Calculations with PBEsol in the unnamed code were performed for one candidate at a time, in order to identify among 12 crystals that contain ruthenium one whose density is 6.27 g/cm³, within 0.30 g/cm³. Each candidate's mean atomic mass, known beforehand, is shown below.

```
candidate    structure  mean atomic mass (u)
AlAgPtRu         F-43m                 107.8
HfRuSi           P-62m                 102.5
CuRuMo2           P4mm                  89.1
PtRu            P4/nmm                 148.1
GaRu3Ge2      P6_3/mmc                  86.4
Al2RuB6           R-3m                  24.4
Al5Ru           I4/mcm                  39.3
TaAl2Ru          I-4m2                  84.0
AlRu           WC type                  64.0
HoRu2Ge2        I4/mmm                 102.5
AlRu3            Fm-3m                  82.5
Ti4Ni3RuSi4         Pm                  48.4
```

Earlier results for crystals that contain ruthenium show that those with a higher mean atomic mass mostly have a higher density. This relation was used to guide the choice of candidates.

The calculation for PtRu, taken first, gave 17.36 g/cm³. As the value exceeded the target, Al5Ru, whose mean atomic mass is lower at 39.3 u, was calculated next and gave 3.98 g/cm³. According to a linear estimate, a mean atomic mass of about 57.9 u is required. The nearest candidate left is AlRu, at 64.0 u, which gave 7.75 g/cm³. A straight line through the last two results places the target at a mean atomic mass of about 54.3 u. Of the remaining candidates, Ti4Ni3RuSi4 comes nearest (48.4 u), and it gave 6.11 g/cm³. The search was accordingly concluded, this crystal being the one that was looked for.